**The biaxial strain in the (001) plane required for a given volume per atom of Ti3Cu4 (I4/mmm)**

Calculations with r2SCAN in VASP are used to find the biaxial strain in the (001) plane at which the volume per atom of Ti3Cu4 (I4/mmm) comes to 14.04 Å³, allowing a deviation of 0.04 Å³. The available settings are restricted to -2.4, -1.2, 0, +1.2 and +2.4 %, and no intermediate values can be computed.

The first run, at -1.2 %, gives 13.59 Å³. The next run uses 0 % and gives 13.74 Å³. This setting was chosen because the value so far was too low, and stretching a crystal usually gives it more volume.

A straight line through the last two runs reaches the target at about +2.4 %. The nearest available setting is +2.4 %, which gives 14.12 Å³. As 0 % and +2.4 % give results on opposite sides of the target, the next run is placed between them, at +1.2 %. Its result is 13.93 Å³. Although the target of 14.04 Å³ is enclosed by the results for +1.2 % and +2.4 %, two neighbouring settings, both miss the tolerance. The best available setting is therefore +2.4 %, with 14.12 Å³. By linear interpolation, the target would be reached at about +1.9 %.

The runs described above are listed below in the order in which they were carried out.

| strain (%) | volume per atom (Å³) |
|---|---|
| -1.2 | 13.59 |
| 0 | 13.74 |
| 2.4 | 14.12 |
| 1.2 | 13.93 |